Search over strain along [100] under uniaxial stress for a target maximum zone-centre phonon frequency without LO shift of AlGa2InAs4 (P-4m2)

At which strain along [100] under uniaxial stress does AlGa2InAs4 (P-4m2) reach a maximum zone-centre phonon frequency without LO shift of 370.2 cm⁻¹, within 0.8 cm⁻¹? This is determined by calculations with PBEsol in the unnamed plane-wave code. Runs exist for -3.6, -2.4, -1.2 and 0 % only. Other settings are not covered.

Starting value: 364.7 cm⁻¹ at 0 %.

Result of the first run, at an extreme setting: too low. Settings on one side are therefore excluded, and -2.4 % is run next. It gives 372.3 cm⁻¹.

A straight line through the last two runs reaches the target at about -1.7 %. The nearest available setting is -1.2 %, which gives 368.4 cm⁻¹.

The target 370.2 cm⁻¹ is bracketed but not met. The results for -2.4 % and -1.2 %, two neighbouring settings, both miss the tolerance. -1.2 % is the closer of the two, with 368.4 cm⁻¹. A linear fit through both results meets 370.2 cm⁻¹ at about -1.8 %.